To find a crystal among 11 crystals of space group P3m1 with a minimum direct gap of 1.379 eV, within 0.050 eV, the candidates were calculated one by one with WC, using ABINIT 10.8.3. Earlier calculations had provided the volume per atom for every candidate. These values are given in the following table.

| candidate | volume per atom (Å³) |
|---|---|
| CdZnS2 | 21.888 |
| Si5Ge | 20.424 |
| AlInP2 | 22.835 |
| LiInTe2 | 29.231 |
| Al2SbAs | 25.924 |
| AlAgS2 | 17.970 |
| AlGa2As2P | 21.911 |
| ScBN2 | 9.995 |
| InBN2 | 10.438 |
| LiAlTe2 | 26.115 |
| GaBN2 | 8.587 |

Earlier results for crystals of space group P3m1 showed that those with a larger volume per atom mostly had a smaller minimum direct gap, and this guided the choice of candidates.

1. The calculation for AlAgS2, the first candidate, gave 1.851 eV.
2. The value exceeded the target, and AlGa2As2P, whose volume per atom of 21.911 Å³ was larger, was calculated next. It gave 0.960 eV.
3. A straight line through the last two results gave about 20.058 Å³ for the volume per atom at the target. The candidate left closest to this was Si5Ge, at 20.424 Å³, and it gave 1.372 eV.

This crystal therefore matched the target of 1.379 eV, and the search was complete after three runs.